**Films with (11-20) faces: selection by electron affinity**

Among 12 films with (11-20) faces, a crystal with an electron affinity of 2.9 eV ± 0.1 eV is sought. Candidates are calculated one by one with PW91 in SIESTA 5.4.2. Structures: relaxed with PBEsol prior to the calculations reported here.

For each candidate, the band gap from earlier calculations is as follows.

```json
[
  {"candidate": "Si(11-20)", "crystal structure": "P6_3/mmc", "film": "5.7 Å, H-capped", "band gap (eV)": 2.250},
  {"candidate": "Mg3HgTe3S(11-20)", "crystal structure": "P3m1", "film": "4.5 Å", "band gap (eV)": 2.758},
  {"candidate": "Sc2O3(11-20)", "crystal structure": "R3m", "film": "10.2 Å", "band gap (eV)": 4.095},
  {"candidate": "B2PN(11-20)", "crystal structure": "R3m", "film": "7.2 Å", "band gap (eV)": 0.194},
  {"candidate": "AlGa2AsP2(11-20)", "crystal structure": "P3m1", "film": "3.9 Å", "band gap (eV)": 1.900},
  {"candidate": "AlInP2(11-20)", "crystal structure": "R3m", "film": "4.0 Å", "band gap (eV)": 2.075},
  {"candidate": "TiSiC2(11-20)", "crystal structure": "P6_3mc", "film": "8.1 Å", "band gap (eV)": 0.602},
  {"candidate": "Pb5TeSeS3(11-20)", "crystal structure": "R3m", "film": "8.6 Å", "band gap (eV)": 1.178},
  {"candidate": "CdGeN2(11-20)", "crystal structure": "P3m1", "film": "4.9 Å", "band gap (eV)": 0.272},
  {"candidate": "Cd4HgTe5(11-20)", "crystal structure": "R3m", "film": "9.2 Å", "band gap (eV)": 1.463},
  {"candidate": "MgZnCd2S4(11-20)", "crystal structure": "P3m1", "film": "4.0 Å", "band gap (eV)": 3.076},
  {"candidate": "ScZnInO4(11-20)", "crystal structure": "R3m", "film": "6.8 Å", "band gap (eV)": 1.960}
]
```

Trend for films with (11-20) faces from earlier results: larger band gap, mostly smaller electron affinity. The search follows this trend. Starting with CdGeN2(11-20) gives 5.0 eV. The value is above the target. The next candidate, Mg3HgTe3S(11-20), has a larger band gap (2.758 eV) and gives 2.9 eV. This crystal satisfies the tolerance for the target value 2.9 eV, which ends the search after two runs.